This section determines, by calculation with PBEsol in SIESTA, the biaxial strain in the (0001) plane that gives Ti3AlC2 (P6_3/mmc) a volume per atom of 12.61 Å³ to within 0.02 Å³. At settings other than -1, -0.5, 0, +0.5 and +1 %, no runs could be done.

At 0 %, the first calculation yields 12.51 Å³. It is known that stretching a crystal usually gives it more volume. With the current value too low, the search therefore moves to +1 %, where the result is 12.71 Å³. Drawing a straight line through the two most recent results gives an estimate of about +0.50 %. At the nearest available setting, +0.5 %, the value is 12.61 Å³. This lies within the tolerance, and the search ends after three runs.